Screening silver-doped crystals that contain oxygen by change in volume per atom

This section describes a search over 10 silver-doped crystals that contain oxygen. The target is a change in volume per atom of 2.156 %, with a tolerance of 0.200 %, and each change in volume per atom is computed with PET-OMat-S+D3(BJ) in UPET 0.3.1, one candidate at a time. The table below gives the distance to the site's neighbours for each candidate, taken from earlier calculations.

<table>
<tr><th>candidate</th><th>crystal structure</th><th>defect</th><th>mean distance to neighbours (Å)</th></tr>
<tr><td>Ba2LaTaO6</td><td>C2/m</td><td>Ag-doped, cell of 40 atoms</td><td>2.6700</td></tr>
<tr><td>HfTiO4</td><td>F-43m</td><td>Ag-doped, cell of 24 atoms</td><td>2.0185</td></tr>
<tr><td>CsCuO</td><td>Cmcm</td><td>Ag-doped, cell of 36 atoms</td><td>2.0728</td></tr>
<tr><td>Mg2Ti3O8</td><td>P6_3mc</td><td>Ag-doped, cell of 26 atoms</td><td>2.1221</td></tr>
<tr><td>ZnGeO3</td><td>R-3</td><td>Ag-doped, cell of 40 atoms</td><td>2.1624</td></tr>
<tr><td>SiO2</td><td>P3_221</td><td>Ag-doped, cell of 27 atoms</td><td>1.9989</td></tr>
<tr><td>SiGeO4</td><td>C222_1</td><td>Ag-doped, cell of 24 atoms</td><td>1.9817</td></tr>
<tr><td>LiCdPO4</td><td>C2</td><td>Ag-doped, +1.6% biaxial strain in the (110) plane, cell of 35 atoms</td><td>2.3031</td></tr>
<tr><td>KSbO3</td><td>R-3</td><td>Ag-doped, cell of 40 atoms</td><td>2.7869</td></tr>
<tr><td>Mg3ZnO4</td><td>Pm-3m</td><td>Ag-doped, cell of 32 atoms</td><td>2.2445</td></tr>
</table>

In silver-doped crystals that contain oxygen, as earlier results show, the change in volume per atom mostly decreases as the distance to the site's neighbours becomes larger. This served as our guide in the search.

The first candidate is Ag-doped Ba2LaTaO6, and its change in volume per atom comes out as −0.640 %.

Since the value is too low, the next choice is Ag-doped Mg3ZnO4, with a smaller distance to the site's neighbours of 2.2445 Å. Its result is 2.210 %.

This is within the tolerance of the target value, so this crystal is the one we wanted and no further candidates need to be checked.